Among 11 crystals that contain zirconium, which one has a density of 5.139 g/cm³, within 0.100 g/cm³? We calculate the density one candidate at a time with PBE+D3(BJ) in GPAW 26.7.0. For every candidate the mean atomic mass is already known, and here it is:

```
candidate   structure  mean atomic mass (u)
ZrReMo2S8        P3m1                 60.48
ZrHfPt2Se8       C2/m                107.64
ZrWTeS3         P-6m2                 83.14
ZrHfSe2S2        C2/m                 81.96
Zr2CS2         I4/mmm                 51.72
Zr3VS8           P2/m                 48.42
ZrHfPtSe6        P3m1                104.29
ZrHfSnSe6        P3m1                 95.81
ZrW3Se8          Pmm2                106.21
ZrS2         P4_2/nmc                 51.78
ZrSe2        P6_3/mmc                 83.06
```

We lean on earlier results for crystals that contain zirconium here, which show that those with a higher mean atomic mass mostly also have a higher density.

The first candidate is ZrHfPt2Se8, with a density of 8.028 g/cm³. The result is too high, so a crystal with a lower mean atomic mass comes next: ZrReMo2S8, with a mean atomic mass of 60.48 u. It gives 5.514 g/cm³. A straight line through the last two results puts the target at a mean atomic mass of about 53.45 u. Among the candidates left, ZrS2 comes nearest with 51.78 u, and it gives 4.290 g/cm³. We were aiming for 5.139 g/cm³, and combining everything computed so far with the rule we searched by, the wanted crystal should have a mean atomic mass between 51.78 u and 60.48 u. The trouble is that no untried candidate lies in that range. Across three runs, the closest value was 5.514 g/cm³, for ZrReMo2S8.